The task was to find the thickness of a film with (100) faces at which the mean nearest-neighbour distance of SrCl2 (Pnnm) reached 2.8399 Å, within 0.0020 Å. This was answered with calculations using r2SCAN+D3(BJ)-ATM in the unnamed plane-wave code. Only the settings 6.6, 9.9, 13.2 and 16.5 Å were accessible to the calculations.

At 13.2 Å, the first calculation gave 2.8504 Å. Because the value was too high and one run could not tell the direction, the next run was placed at 16.5 Å. It gave 2.8572 Å.

The last step went the wrong way, so the next run was made on the other side, at 9.9 Å. It gave 2.8412 Å. That result was close enough to 2.8399 Å, so the search stopped after three runs.